**Target volume per atom in crystals that contain aluminium: candidate search**

Among 10 crystals that contain aluminium, one with a volume per atom of 20.0 Å³ ± 0.1 Å³ is sought. Each candidate is calculated in turn, using GFN1-xTB in tblite.

The mean atomic mass of each candidate is already known:

```
candidate    structure  mean atomic mass (u)
AlGa5As6          P31m                    69
Al3As2P         C222_1                    44
Al3BAs4           Amm2                    49
AlGa2InP4        P-42m                    51
Al5GaP5N            Cm                    31
Ga3AlAs4            Cc                    67
Al2Ga2SbAs3         C2                    67
AlGa4As3P2       I-4m2                    59
AlGa6As7           R3m                    69
Al3Ga2As3P2        R3m                    51
```

For crystals that contain aluminium, earlier results indicate that mean atomic masses and volumes per atom mostly rise together. Candidates are chosen accordingly.

Candidate 1, Al2Ga2SbAs3: volume per atom 23.9 Å³.

Above target. Al3As2P, whose mean atomic mass is lower at 44 u, gives 21.5 Å³.

Too high. Next is Al5GaP5N, with the lower mean atomic mass of 31 u, giving 20.0 Å³.

This meets the target. Result: Al5GaP5N, 20.0 Å³, after three runs.